We wish to know the biaxial strain in the (001) plane at which the maximum zone-centre phonon frequency without LO shift of Zn2Si (antifluorite) comes to 268.32 cm⁻¹, give or take 0.10 cm⁻¹. Calculations with LDA, carried out in SIESTA, will settle the question. The calculations can be carried out only at the following settings: -2, -1, 0, +1 and +2 %.

A first calculation at -2 % yields 282.78 cm⁻¹. The opening run, at an extreme setting, gave too high a value. That leaves settings on a single side. Next is 0 %, with a result of 268.57 cm⁻¹. The direction was correct but the distance too small, so +2 % comes next, giving 266.26 cm⁻¹. The runs at 0 % and +2 % bracket the target. A run at +1 %, inside that interval, yields 268.33 cm⁻¹. This meets the target of 268.32 cm⁻¹ within the tolerance, and the search ends after four runs.

Collecting the runs together in the order in which they were made gives the following table.

| strain (%) | max. phonon at Γ, no LO shift (cm⁻¹) |
|---|---|
| -2 | 282.78 |
| 0 | 268.57 |
| 2 | 266.26 |
| 1 | 268.33 |